The aim is to find the biaxial strain in the (001) plane that brings the density of Yb2SO (P4/mmm) to 9.060 g/cm³, with a tolerance of 0.030 g/cm³. Runs were done with MACE-MPA-0+D3(BJ) in MACE. The available settings are limited to -2, -1, 0, +1 and +2 %.

At 0 %, a value of 9.393 g/cm³ is obtained. The value so far is too high. Since stretching a crystal usually lowers its density, the next run uses +1 %, which gives 9.236 g/cm³. A straight line through the last two runs reaches the target at about +2.1 %. The nearest available setting is +2 %, which gives 9.079 g/cm³. That lies within the tolerance, and no further runs were needed.